The aim was to find the number of layers at which the band gap of ZnCd3Se4 (I-42m) reached 1.18 eV within 0.06 eV. This was determined from PBE+D3(BJ) calculations in VASP 6.6.1. The grid of settings comprised 1, 2, 3 and 5 layers only.

The first run, at 2 layers, gave 1.43 eV.

The result exceeded the target. With only one point available, the direction of change was unknown, and a further run at 3 layers gave 1.16 eV.

The result met the target of 1.18 eV within the tolerance, so no further runs were made.